**Tuning the minimum direct gap of Li2BeSiO4 (Pc) by strain along [010] under uniaxial stress**

To find the strain along [010] under uniaxial stress at which Li2BeSiO4 (Pc) had a minimum direct gap of 7.027 eV, within 0.006 eV, a series of rSCAN calculations was run in GPAW. Prior to these calculations, PBEsol had been used to relax the crystal structures. Runs could be performed only at 0, +0.75, +1.5 and +2.25 %.

A first run was made at 0 % and gave 7.099 eV. At the outermost setting the value was too high. This left the settings on one side only, and of these +1.5 % was taken next. It gave 7.025 eV. This was within the tolerance, and the search ended there. According to an interpolation between the runs, exactly 7.027 eV corresponded to about +1.459 %.